## Screening crystals of two elements for a target volume per atom

The workflow calculates the volume per atom of 10 crystals of two elements, one at a time. It stops when a result lies within 0.40 Å³ of 9.12 Å³. The calculations use LDA in SIESTA 5.4.2.

Each candidate's mean atomic mass is available before the search starts. The values are as follows.

| candidate | structure | mean atomic mass (u) |
|---|---|---|
| CoMo2 | fluorite | 83.6 |
| AlNi2 | I4/mmm | 48.1 |
| AuPd | P4/mmm | 151.7 |
| Si3C5 | P-43m | 18.0 |
| NbSe2 | P6_3/mmc | 83.6 |
| RhP4 | Immm | 45.4 |
| In2Te3 | C2/m | 122.5 |
| Zr3Hf | P-6m2 | 113.0 |
| NiSi | P6_3/mmc | 43.4 |
| ZnS | P6_3/mmc | 48.7 |

For crystals of two elements, earlier results show a trend. Where the mean atomic mass is higher, the volume per atom is mostly larger. The choice of candidates follows this trend. The first calculation is for AlNi2. The volume per atom is 10.88 Å³. The value exceeds the target. A crystal with a lower mean atomic mass is chosen next: RhP4, at 45.4 u. It gives 14.61 Å³. The rule of thumb fails for RhP4, whose result moved away from the target. This shows that the mean atomic mass does not explain everything. The search proceeds. Since the value is too high, the next crystal needs a lower mean atomic mass. Si3C5 has a mean atomic mass of 18.0 u. Its calculated value is 9.06 Å³. This crystal meets the tolerance. The search among candidates is complete.